Finding a crystal with a given formation energy among crystals that contain barium

The question is which of 9 crystals that contain barium has a formation energy of -0.855 eV/atom, within 0.100 eV/atom. The formation energy is calculated for one candidate at a time, with LDA in SIESTA 5.4.2. The mean nearest-neighbour distance of every candidate is known from earlier calculations. It is shown below.

| candidate | mean nearest-neighbour distance (Å) |
|---|---|
| BaTaNO2 (P4mm) | 2.1255 |
| Ba2ZrHfO6 (P4/mmm) | 2.2335 |
| Ba4As2O (I4/mmm) | 2.8506 |
| BaCo2AsP (I4mm) | 2.4074 |
| Ba2LiReO6 (Fm-3m) | 2.0876 |
| BaSrSi4 (P2/m) | 2.6464 |
| K2BaS2 (P-3m1) | 3.0386 |
| Ba3CaZr4O12 (P-42m) | 2.1941 |
| BaGe2 (CdI2 type) | 2.8176 |

Among crystals that contain barium, a larger mean nearest-neighbour distance mostly goes with a higher formation energy. Earlier results show this. We use it to choose the next candidate.

The search begins with BaGe2, which gives -0.658 eV/atom.

Since the result is too high, the next candidate has a smaller mean nearest-neighbour distance. It is BaSrSi4, whose mean nearest-neighbour distance is 2.6464 Å. The calculation gives -0.488 eV/atom.

The result for BaSrSi4 is further from the target than before. This runs against the rule of thumb. Other factors besides the mean nearest-neighbour distance play a part. The search continues. Since the result is too high, the next candidate has a smaller mean nearest-neighbour distance. It is BaCo2AsP, whose mean nearest-neighbour distance is 2.4074 Å. The calculation gives -0.813 eV/atom.

This crystal meets the target within the tolerance. No further candidates are needed.